Task: find the strain along [11-20] under uniaxial stress that gave YMoSe3 (P3m1) a volume per atom of 25.560 Å³, to within 0.010 Å³. The calculations were done with PBE+D3(BJ) in VASP 6.6.1. Calculations were limited to the settings -1.5, -0.75, 0, +0.75 and +1.5 %.

The search started with a run at 0 %, which gave 25.697 Å³.

At this stage the value was too high. It is known that stretching a crystal usually gives it more volume. The search therefore continued with -0.75 %, and the result was 25.625 Å³.

The linear estimate from the last two runs was about -1.43 %. The closest setting available was -1.5 %, and it gave 25.554 Å³.

The value was within the tolerance of the target, which ended the search.